# Matching a required volume per atom within a set of crystals that contain tantalum

Which of 10 crystals that contain tantalum reaches a volume per atom of 27.4 Å³, within 0.7 Å³, is settled by calculation. With PET-OMat-S in UPET, the candidates are treated one at a time.

The mean atomic mass is already known for all candidates. It is listed in the following table.

```json
[
  {"candidate": "Ti3Ta3C4N2", "structure": "P4mm", "mean atomic mass (u)": 64},
  {"candidate": "TaNb2VO10", "structure": "Amm2", "mean atomic mass (u)": 41},
  {"candidate": "TaW4", "structure": "Fmmm", "mean atomic mass (u)": 183},
  {"candidate": "TaTe2", "structure": "Pa-3", "mean atomic mass (u)": 145},
  {"candidate": "Ta6NbC7", "structure": "Immm", "mean atomic mass (u)": 90},
  {"candidate": "TiTa2VGe4", "structure": "P2/m", "mean atomic mass (u)": 94},
  {"candidate": "TaVTe8", "structure": "P422", "mean atomic mass (u)": 125},
  {"candidate": "ZrTaGe2", "structure": "R-3m", "mean atomic mass (u)": 104},
  {"candidate": "Ti3TaC2", "structure": "P6_3/mmc", "mean atomic mass (u)": 58},
  {"candidate": "TiTaCrN3", "structure": "P3m1", "mean atomic mass (u)": 54}
]
```

In earlier results for crystals that contain tantalum, the crystals whose mean atomic mass is higher mostly have a volume per atom that is larger. This trend guides the choice.

Starting with TaNb2VO10, we find a volume per atom of 17.0 Å³.

Too low. Following the rule of thumb, we choose ZrTaGe2, whose mean atomic mass of 104 u is higher, and find 19.3 Å³.

To bring the value up, we move to a higher mean atomic mass and take TaTe2, at 145 u. The calculation gives 27.4 Å³.

This crystal is therefore the one we were looking for.